## Tuning the volume per atom of LaPb3 (Cu3Au type) through the share of Pb replaced by Sn

The question was at which share of Pb replaced by Sn the volume per atom of LaPb3 (Cu3Au type) reached 25.752 Å³, within 0.100 Å³. We answered it with LDA calculations in Quantum ESPRESSO 7.5. The available settings were 0, 33.3, 66.7 and 100 %. No others could be used.

First we tried 0 %. That gave 28.137 Å³. The first run had used the setting at one end of the range. Its result was too high. Only settings on one side were left. The next was 66.7 %. It gave 26.615 Å³. That moved toward the target, but too little. We went further, to 100 %. It gave 25.812 Å³. That fell within the tolerance. No further run was needed.